### CaTe (rock salt): reaching a set mean nearest-neighbour distance by adjusting pressure

This part concerns CaTe (rock salt). Using r2SCAN calculations in GPAW, I search for the pressure at which its mean nearest-neighbour distance is 3.1557 Å, give or take 0.0020 Å. I have set up calculations at 0, 0.5, 1 and 1.5 GPa only. Settings between these values are not possible.

My first calculation was at 0 GPa. The result is 3.1922 Å. The value so far was too high. Since pressure usually brings the atoms closer together, I moved to 1 GPa, on the side this points to, and obtained 3.1669 Å.

Drawing a straight line through the last two results, I estimate the target at roughly 1.44 GPa. I ran the closest available setting, 1.5 GPa, and got 3.1553 Å. This meets the target within the tolerance, so I concluded the search after three runs.